Here we ask which of 12 crystals of three elements comes within 0.2 eV of a band gap of 0.9 eV. Calculations with SCAN in GPAW 26.7.0 are run for one candidate after another. For the geometry, we relied on structures that had already been relaxed with HSE06.

The table below lists the mean atomic mass of each candidate, which is already known.

```
candidate  structure  mean atomic mass (u)
HfTiO4        I4_1md                  48.4
AuIrTe2         R-3m                 161.1
CaCu2S2        P-3m1                  46.3
Sn2SeS3         R-3m                  68.8
ScVO4       I4_1/amd                  26.6
ZrSiO4         F-43m                  30.6
HfSiO4      I4_1/amd                  45.1
YInS2            R3m                  67.0
ScAgS2         I-42d                  54.2
GaAgO2      P6_3/mmc                  52.4
HfSiO4         F-43m                  45.1
ScInS2           R3m                  56.0
```

Earlier results for crystals of three elements show that those with a higher mean atomic mass mostly have a smaller band gap. We use this to guide the choice among the candidates.

The search opens with YInS2, whose calculated band gap is 1.3 eV. That is too high, so next we take a crystal with a higher mean atomic mass: Sn2SeS3, whose mean atomic mass is 68.8 u. It gives 1.1 eV. This is the crystal we were looking for.